We look for a crystal with a Debye temperature of 182 K, within 10 K, among 13 crystals that contain bismuth, calculating one candidate after another with MACE-MPA-0 in MACE.

The mean atomic mass of each candidate is already known, and is listed below.

\begin{tabular}{lrr}
\hline
candidate & structure & mean atomic mass (u) \\
\hline
Sc3BiO6 & R-3 & 43.98 \\
ZnBi2O6 & Pmn2\_1 & 64.37 \\
AlRuBi2O6 & R-3 & 64.20 \\
AlCoBi2O6 & P4/mmm & 59.99 \\
ZnInNiBi & P3m1 & 111.97 \\
Na2SnBiAsS6 & P3 & 58.27 \\
TiMnBiAs & P3m1 & 96.68 \\
NaYBiI & P4/mmm & 111.94 \\
Al2Ni6BiSb & Pmm2 & 73.69 \\
RbBiTe2 & P6\_3/mmc & 137.41 \\
KBiO2 & R-3m & 70.02 \\
FeMoBiP & P3m1 & 97.94 \\
Al2In2BiP3 & Pm & 73.19 \\
\hline
\end{tabular}

Among crystals that contain bismuth, a higher mean atomic mass has usually gone together with a lower Debye temperature. That pattern steers the search.

1. We start with Al2In2BiP3, which gives 229 K.
2. Too high, so we turn to a higher mean atomic mass, choosing TiMnBiAs (96.68 u), which gives 278 K.
3. TiMnBiAs goes the wrong way, which shows that the mean atomic mass alone does not decide the outcome. The search continues. Since the value is above the target, a crystal with a higher mean atomic mass comes next. NaYBiI, whose mean atomic mass is 111.94 u, yields 184 K.

This crystal is the one the search set out to find.